# Finding the thickness of a film with (010) faces that gives Cu2SiSeS2 (Imm2) a chosen mean nearest-neighbour distance

In this search, the setting that changes is the thickness of a film with (010) faces, and the goal is a mean nearest-neighbour distance of 2.188 Å for Cu2SiSeS2 (Imm2), within 0.001 Å. All runs use r2SCAN in VASP. The calculations can only be carried out at a fixed set of settings, namely 5.5, 11, 16.5 and 22 Å.

Starting at 22 Å, the calculation returns 2.193 Å. The first run already used a setting at one end of the available range, and its result came out too high. That leaves only settings on one side to try, so the next run uses 16.5 Å. It gives 2.188 Å. With this, the target of 2.188 Å is met within the tolerance, and no further runs are needed.